## Adjusting biaxial strain in the (0001) plane to reach a chosen c-axis Drude plasma energy for NiAs (NiAs type)

For NiAs (NiAs type), at which biaxial strain in the (0001) plane does the c-axis Drude plasma energy come to 6.87 eV within 0.03 eV? This is settled by PBEsol calculations in the unnamed plane-wave code. The set-up allows -2, -1, 0, +1 and +2 % only, so any answer has to come from one of these.

First run at +1 %: 6.44 eV. As the value is too low and a single run gives no direction, the next run is at 0 %. It comes out at 6.63 eV. The last two runs, joined by a straight line, point to roughly -1.3 %. Running at -1 %, the nearest available, gives 6.77 eV. By a linear estimate the target sits at about -1.7 %, so the next run is at the nearest available setting, -2 %. Result: 6.86 eV. That is near enough to 6.87 eV. Search finished after four runs.